Which of 11 crystals that contain germanium has a longitudinal speed of sound of 5.0 km/s, within 0.2 km/s? The longitudinal speed of sound is calculated with SevenNet-0 in SevenNet 0.13.0 for one candidate at a time. Listed below is the mean atomic mass of every candidate, which is known in advance.

| candidate | structure | mean atomic mass (u) |
|---|---|---|
| NiSiGe | P4/mmm | 53.1 |
| Mg2Ge | antifluorite | 40.4 |
| Si2GeSnO8 | P2/m | 31.3 |
| SiGeSn2O8 | Pm | 38.8 |
| Si2GeSn3Se12 | P1 | 79.6 |
| Co2Ni3Pd3Ge8 | Pm | 74.6 |
| ZnGeAs2 | P-4m2 | 72.0 |
| HfSi2GeO8 | P-1 | 36.3 |
| Si7Ge3 | Cm | 41.4 |
| Cd2SiGeP4 | I-4 | 56.2 |
| CaGeO3 | cubic perovskite | 32.1 |

Since earlier results for crystals that contain germanium show a higher mean atomic mass mostly going with a lower longitudinal speed of sound, the candidates are chosen accordingly. The first candidate is HfSi2GeO8, and its longitudinal speed of sound comes out as 8.0 km/s. Since the result is too high, the next candidate has a higher mean atomic mass. This is Cd2SiGeP4, at 56.2 u, and it gives 4.7 km/s. Taking a straight line through the last two results, a mean atomic mass of about 54.4 u should meet the target. This makes NiSiGe, at 53.1 u, the next choice, and it gives 5.0 km/s. Since this is within the tolerance of the target value, this crystal is the one that was looked for, found after three runs.